### A search for a wanted Young's modulus among crystals of space group P-3m1

Which of 13 crystals of space group P-3m1 has a Young's modulus of 249 GPa, within 7 GPa? Calculations in SevenNet with SevenNet-0+D3(BJ) answer this, one candidate after another.

The following table lists the formation energy of the candidates. Each value is taken from earlier calculations.

| candidate | formation energy (eV/atom) |
|---|---|
| Ga2InBiO6 | -1.683 |
| Ba3ZrHf2O9 | -3.462 |
| MgB2F8 | -3.029 |
| K3NaSe2O8 | -1.514 |
| Ca2HN | -0.884 |
| In2TeSe | -0.368 |
| Mg4ZnCdO6 | -2.306 |
| Ba3ZrSn2O9 | -2.715 |
| AlInCu2O4 | -1.551 |
| ScIn3O6 | -2.073 |
| LaYAl2O6 | -3.254 |
| K3NaTe2O8 | -1.504 |
| BaSr2MgGe2O8 | -2.608 |

For crystals of space group P-3m1, earlier results link formation energy and Young's modulus. When the formation energy is higher, the Young's modulus is mostly lower. This guides the search.

First, LaYAl2O6 is calculated. Its Young's modulus is 144 GPa. Since the result is too low, the next candidate has a lower formation energy. It is Ba3ZrHf2O9, whose formation energy is -3.462 eV/atom. The calculation gives 245 GPa. This crystal meets the target within the tolerance. No further candidates are needed.